## Matching a required Debye temperature across crystals of space group R3

The aim was to find, among 8 crystals of space group R3, a crystal whose Debye temperature equals 451.12 K to within 5.00 K. Each candidate was calculated in turn using SevenNet-l3i5+D3(BJ) in SevenNet.

Earlier calculations provide the mean nearest-neighbour distance of each candidate. These are collected in the following table.

```json
[
  {"candidate": "Al5GaN6", "mean nearest-neighbour distance (Å)": 1.89},
  {"candidate": "HfZn2GeO6", "mean nearest-neighbour distance (Å)": 1.95},
  {"candidate": "HfZn2SiO6", "mean nearest-neighbour distance (Å)": 1.87},
  {"candidate": "Y2AlGa3In2O12", "mean nearest-neighbour distance (Å)": 2.03},
  {"candidate": "Na2NbBiO6", "mean nearest-neighbour distance (Å)": 2.07},
  {"candidate": "LaY2AlO6", "mean nearest-neighbour distance (Å)": 2.04},
  {"candidate": "LiNbAgSbO6", "mean nearest-neighbour distance (Å)": 2.02},
  {"candidate": "HfZn2PbO6", "mean nearest-neighbour distance (Å)": 2.03}
]
```

In previous work on crystals of space group R3, crystals with a larger mean nearest-neighbour distance were found for the most part to have a lower Debye temperature. This observation informed the order in which candidates were examined.

Y2AlGa3In2O12 was calculated first, with a Debye temperature of 497.88 K. The result lies above the target. The next candidate, Na2NbBiO6, has a larger mean nearest-neighbour distance (2.07 Å) and gave 437.93 K. A straight line through the last two results places the target at a mean nearest-neighbour distance of about 2.06 Å. Of the remaining candidates, LaY2AlO6 (2.04 Å) comes closest, and it gave 476.75 K. The search was therefore concluded without a match. The results, taken together with the guiding rule, place the mean nearest-neighbour distance of the sought crystal between 2.04 Å and 2.07 Å, whereas no remaining candidate lies in that interval. Of the crystals examined, Na2NbBiO6 came nearest, with 437.93 K.